We look for a volume per atom of 19.834 Å³, within 0.400 Å³, among 10 crystals that contain boron. The candidates are calculated one after the other with SevenNet-l3i5, run in SevenNet. The mean atomic mass is already known for every candidate. It is listed below.

| candidate | mean atomic mass (u) |
|---|---|
| InB3N4 (P3m1) | 25 |
| Cr3GaB4 (Pmmm) | 34 |
| AlB6Sb7 (R3) | 67 |
| GaB3Sb2As2 (P3m1) | 62 |
| InBSeF4 (F-43m) | 40 |
| LuNi2B2C (I4/mmm) | 54 |
| MnCrB8 (P2/m) | 19 |
| CsBe2BO3F2 (R32) | 28 |
| VMnB2O6 (R-3) | 22 |
| FeCoNi2B4 (Pm) | 34 |

We can make use of earlier results for crystals that contain boron. In those, the mean atomic mass and the volume per atom mostly rise together, so a higher mean atomic mass points to a larger volume per atom.

1. We begin with MnCrB8. Its volume per atom comes out as 7.343 Å³.
2. The value is below the target. We therefore choose GaB3Sb2As2, which has a higher mean atomic mass of 62 u, and obtain 17.935 Å³.
3. The result falls short of the target. So we look for a higher mean atomic mass and take AlB6Sb7, with 67 u. Its result is 19.974 Å³.

This is within the tolerance of the target, so this crystal is the one we were looking for.